**Tuning the lattice parameter b of Ti2PdPtSi4 (Pm) by pressure**

I want to know at what pressure the lattice parameter b of Ti2PdPtSi4 (Pm) comes to 3.766 Å, within 0.003 Å, and I determine this from r2SCAN calculations run in VASP. My runs are limited to 0, 2.5, 5, 7.5 and 10 GPa.

My first setting was 5 GPa, which gives 3.737 Å.

The value so far is too low. Since pressure usually shortens the lattice parameters, I moved to 0 GPa, which gave 3.766 Å. This value is acceptable, and I stopped the search.